**Finding the strain along [110] under uniaxial stress that gives W7Mo (P-4m2) a target volume per atom**

The question here is at which strain along [110] under uniaxial stress the volume per atom of W7Mo (P-4m2) reaches 16.571 Å³, within 0.010 Å³. We answer it with EAM calculations in LAMMPS 22 Jul 2025. Runs can be done at -2, -1, 0, +1 and +2 %, but not at any setting in between or beyond.

The search begins at 0 %, with a result of 16.607 Å³. The value we have is too high, and we know that stretching a crystal usually gives it more volume. That points us to −1 %. This run gives 16.541 Å³. No setting hits the target. The target of 16.571 Å³ lies between the results for −1 % and 0 %, which are neighbouring settings, but neither is close enough. The nearest is −1 % with 16.541 Å³. A straight line between the two results reaches the target at about −0.5 %.